The goal is a strain normal to the plane of -0.54 % for Ba2SnPbO6 (Fm-3m), within 0.10 %. We look for the biaxial strain in the (110) plane that gives it. The runs use PBEsol in VASP. Nothing between the listed points is computed. The available settings are -1.6, -0.8, +0.8 and +1.6 %.

At +1.6 %, the first run gives -1.03 %. The value came out too low. What we know is that a crystal that is stretched in a plane usually gets thinner across it. So +0.8 % is the sensible next step. It gives -0.52 %. This meets the target -0.54 % within the tolerance. No more runs are needed.